Goal: a maximum zone-centre phonon frequency without LO shift of 224.1 cm⁻¹ for CaS (rock salt), within 0.6 cm⁻¹, set by pressure. All runs are PBE calculations in VASP. Permitted settings for the runs are 0, 0.5, 1 and 1.5 GPa. Intermediate values are not available.

The search begins at 0.5 GPa, with a result of 219.7 cm⁻¹. Below target, direction unknown. Next run at 1 GPa: 223.8 cm⁻¹. The target is met within the tolerance, which ends the search.